### Screening of crystals of space group Pmm2 for a target band gap

Among 12 crystals of space group Pmm2, a crystal with a band gap of 0.71 eV ± 0.10 eV is sought. Candidates are calculated one by one with WC in GPAW 26.7.0. Structures: relaxed with PBE prior to the calculations reported here. The following table gives the mean atomic mass, known beforehand, for every candidate.

| candidate | mean atomic mass (u) |
|---|---|
| Sn2Pb2TeSeS2 | 115 |
| Y2ScBN4 | 36 |
| W3MoO12 | 52 |
| SrSn2PbO6 | 63 |
| Ba2Ti2SO5 | 48 |
| ZrTaC2 | 74 |
| Ti2TaVSi4 | 55 |
| Y2ScAlN4 | 38 |
| KScHf2O6 | 54 |
| KScTi2O6 | 28 |
| Na4ZnFe3As4 | 52 |
| In3Au4Sn | 156 |

In earlier results for crystals of space group Pmm2, mean atomic mass and band gap mostly move in opposite directions, with a higher mean atomic mass corresponding to a smaller band gap. Candidates are chosen accordingly.

The search begins with W3MoO12, for which the calculated band gap is 0.29 eV. This is too low, so a crystal with a lower mean atomic mass is next: Y2ScAlN4, with a mean atomic mass of 38 u. It gives 0.72 eV. This crystal satisfies the tolerance for the target value 0.71 eV, which ends the search after two runs.